Among 13 crystals of four elements, which one reaches a maximum zone-centre phonon frequency without LO shift of 776.0 cm⁻¹, within 30.0 cm⁻¹? Candidates are calculated one by one with PET-MAD-S 1.6 in UPET. Here is the bulk modulus for each candidate, taken from earlier calculations:

```
candidate          bulk modulus (GPa)
ZnSnTeSe (P4/mmm)                52.6
MgZn2AsP (P3m1)                  72.0
AlCuSeS (Pmm2)                   76.1
VWSi3Ge (Cm)                    181.2
CaCdBiF (P4/nmm)                 46.9
TaNbMoP3 (Amm2)                 175.7
GeSnSeS (P4/mmm)                 54.2
MgSnCS (R3m)                     55.0
LuAgSb4O12 (P-1)                101.3
Ta2Nb3VN6 (P3m1)                290.6
HfMoSiC (R3m)                   193.6
AlGa3Bi3P (Pmm2)                 49.1
Ga2CuPS2 (I-4m2)                 76.8
```

Going by earlier results for crystals of four elements, those with a higher bulk modulus mostly have a higher maximum zone-centre phonon frequency without LO shift. This guides which one to try.

First up is HfMoSiC, which gives 633.4 cm⁻¹.

The value falls short, so the choice falls on Ta2Nb3VN6, which has a higher bulk modulus of 290.6 GPa. It gives 803.8 cm⁻¹.

This crystal matches 776.0 cm⁻¹ within tolerance, which ends the search.